Which of these 10 crystals that contain indium has an elastic constant C33 of 232.67 GPa, within 6.00 GPa? I calculated the elastic constant C33 with PET-MAD-S 1.6 in UPET 0.3.1, one candidate at a time. For each candidate, the volume per atom from earlier calculations is as follows.

| candidate | structure | volume per atom (Å³) |
|---|---|---|
| Al2In3Ag3 | P-6m2 | 20.178 |
| AlGa4InP6 | P3m1 | 21.183 |
| Ga2InN3 | I-4m2 | 12.678 |
| Ga4InSb4As | R3m | 28.870 |
| GaInBiSb | R3m | 33.655 |
| InBN2 | R3m | 10.543 |
| Ga2InAsN2 | P3m1 | 16.245 |
| AlGa4InAs6 | P3m1 | 23.776 |
| InPd4Ge | P-6m2 | 15.843 |
| AlGa4InSb6 | P3m1 | 30.002 |

I chose the next candidate using a trend from earlier results for crystals that contain indium: where the volume per atom is larger, the elastic constant C33 is mostly lower.

For Al2In3Ag3, the first one I calculated, the elastic constant C33 is 115.67 GPa.

Too low. I moved to Ga2InN3, whose volume per atom is smaller at 12.678 Å³, and got 242.53 GPa.

Linear estimate: volume per atom of about 13.261 Å³. Nearest candidate left: InPd4Ge (15.843 Å³), result 214.60 GPa.

After three runs, the search ends without a match. Going by the results so far and the rule I used to pick candidates, the crystal I am after should have a volume per atom between 12.678 Å³ and 15.843 Å³, but none of the untried candidates falls in that range. The closest I got was Ga2InN3, at 242.53 GPa.